In this part I wanted to find out at which pressure the change in volume per atom of Zr2Ge2TeO (P4mm) reaches -6.42 %, within 0.30 %. To answer this I ran calculations with PBE in CP2K. The settings available to me were 2.5, 5, 7.5 and 10 GPa, and no others.

The first calculation was at 2.5 GPa, and the result was -2.39 %. The starting setting was already at the limit of the range, and the value was too high, so only one direction was left to search. The run with 5 GPa gave -4.46 %. A linear estimate from the last two runs put the target at about 7.4 GPa. I could not use that value exactly, so I ran 7.5 GPa instead and obtained -6.26 %. Since this lies within the tolerance, I took it as the final result and stopped.